The task: find the biaxial strain in the (0001) plane at which TiSiC2 (R3m) has a band gap of 2.738 eV, give or take 0.006 eV. Calculations with PBE0, run in VASP, will answer it. As a preparation step, all crystal structures were relaxed with PBEsol. Keep in mind that runs can only be done at the following settings: -1, 0, +1 and +2 %.

Our first try is at 0 %, and it gives 2.752 eV. That is too high. With only one run, we do not yet know which way to go, so a second run is made at +2 %. It gives 2.811 eV. That moved away from the target. We therefore switch to the other side and try -1 %, which gives 2.720 eV. Since -1 % and 0 % are neighbouring settings and their results lie on opposite sides of 2.738 eV, there is nothing in between to try, and neither result is within the tolerance. The best we can report is 0 %, with 2.752 eV. Linear interpolation between the two gives about -0.4 % as the point where the target would be reached.